### Setting the density of states near the Fermi level of MnFe2CoB2 (Cm) through the biaxial strain in the (001) plane

The density of states near the Fermi level of MnFe2CoB2 (Cm) is to be brought to 0.80 states/eV per atom, within 0.01 states/eV per atom. The required biaxial strain in the (001) plane is found by runs with PBE, done in Quantum ESPRESSO. No settings other than -1.6, -0.8, 0, +0.8 and +1.6 % can be used for the runs.

First, 0 % is tried. It gives 0.74 states/eV per atom.

This is too low. From one run, the direction is not known. So a second run is made at +1.6 %. It gives 0.80 states/eV per atom.

The result is close enough to 0.80 states/eV per atom, and the search is complete.